This search covers 12 films that contain calcium. We seek a work function of 3.722 eV within 0.050 eV. Each candidate is calculated in turn with PBEsol in GPAW. Known values of mean nearest-neighbour distance from earlier calculations:

| candidate | crystal structure | film | mean nearest-neighbour distance (Å) |
|---|---|---|---|
| Ca2Sb(100) | I4/mmm | 9.4 Å | 3.12 |
| CaMn2Ge2(100) | I4/mmm | 5.9 Å | 2.52 |
| CaGeBP(100) | P4/nmm | 10.0 Å | 2.20 |
| Ca2Y2As2C(11-20) | P-6m2 | 8.3 Å | 2.56 |
| CaBi2(001) | Cmcm | 9.1 Å | 3.11 |
| CaLaBi4(001) | – | 9 Å, La at the surface | 3.13 |
| CaAlSi(11-20) | P-6m2 | 4.2 Å | 2.63 |
| CaGe2(10-10) | P6_3mc | 3.5 Å | 2.62 |
| CaAs(10-10) | P-62m | 18.0 Å | 2.78 |
| Ca2GeSn(010) | – | 9 Å, Ca at the surface | 2.87 |
| CaCoAgAs2(100) | I-4m2 | 6.2 Å | 2.50 |
| CaLiAl4Si4(11-20) | – | 8 Å, Li at the surface | 2.56 |

This trend holds for films that contain calcium in earlier results: a larger mean nearest-neighbour distance mostly means a smaller work function. It guides the next choice. We start with Ca2Y2As2C(11-20). It gives 3.142 eV. Since this is too low, a crystal with a smaller mean nearest-neighbour distance is taken next: CaGeBP(100), with a mean nearest-neighbour distance of 2.20 Å, which gives 3.749 eV. The result is close enough to 3.722 eV, so this is the crystal looked for.